## A target minimum direct gap among crystals that contain lutetium

Among 10 crystals that contain lutetium, one with a minimum direct gap of 3.860 eV, within 0.100 eV, is sought. Candidates are calculated one at a time with r2SCAN in VASP. Geometries come from a prior relaxation with PBEsol. Known for all candidates is the mean atomic mass, listed here:

| candidate | structure | mean atomic mass (u) |
|---|---|---|
| LuYTa2O8 | P2 | 62.81 |
| LaLu2YO6 | P4/mmm | 67.38 |
| LaLuAl2O6 | Fm-3m | 46.38 |
| LuGaO3 | Imm2 | 58.54 |
| LuAlO3 | I4/mcm | 49.99 |
| LuVO4 | I4_1/amd | 48.32 |
| LuY3Si6N8O6 | Cm | 34.09 |
| RbLuTe2 | R-3m | 128.91 |
| LuTeF | R-3m | 107.19 |
| LuScSi2O7 | C2 | 35.28 |

Earlier results for crystals that contain lutetium show that those with a higher mean atomic mass mostly have a smaller minimum direct gap, and this guides the choice.

First up is LuVO4, with a result of 3.257 eV.

That lies below the target. Choosing a lower mean atomic mass leads to LuY3Si6N8O6, at 34.09 u, which gives 3.909 eV.

Its result matches the target of 3.860 eV within the tolerance, and the search stops after two runs.